## Matching a wanted maximum zone-centre phonon frequency without LO shift within crystals of three elements

Among 12 crystals of three elements, the workflow searches for one with a maximum zone-centre phonon frequency without LO shift of 709.08 cm⁻¹ within 20.00 cm⁻¹. The maximum zone-centre phonon frequency without LO shift is obtained from MACE-MPA-0 calculations in MACE, one candidate at a time. The following table gives the volume per atom of the candidates, as obtained in earlier calculations.

```
candidate  structure  volume per atom (Å³)
BaHfS3      P6_3/mmc                26.245
InAuSb2        P-4m2                32.911
Cu3Pd3Sb2      I-4m2                15.673
Hg2AsCl          R3m                31.629
Ta2Nb5P7        C2/m                15.893
LuScO3          R-3c                13.502
TaMoO4        P2_1/c                11.400
Hf2TeS3         Ima2                25.375
Cu4SnAs10        R3m                22.875
CoAuSn2        P-3m1                19.833
Ni3PdSi8        Cmmm                14.269
Ca2OsO4         Cmce                12.817
```

The choice of candidates is guided by earlier results for crystals of three elements: there, a larger volume per atom mostly comes with a lower maximum zone-centre phonon frequency without LO shift.

The first candidate is InAuSb2, with a calculated maximum zone-centre phonon frequency without LO shift of 155.35 cm⁻¹. To bring the value up, the next candidate should have a smaller volume per atom. The choice is LuScO3, at 13.502 Å³, which gives 597.57 cm⁻¹. Since the value is too low, a candidate with a smaller volume per atom is chosen next. This is TaMoO4, whose volume per atom is 11.400 Å³, and its result is 753.14 cm⁻¹. By a straight line through the two latest results, the target lies near a volume per atom of 11.995 Å³. So next is Ca2OsO4, at 12.817 Å³: 711.21 cm⁻¹. This value matches 709.08 cm⁻¹ within the tolerance, so this crystal is the one that was looked for.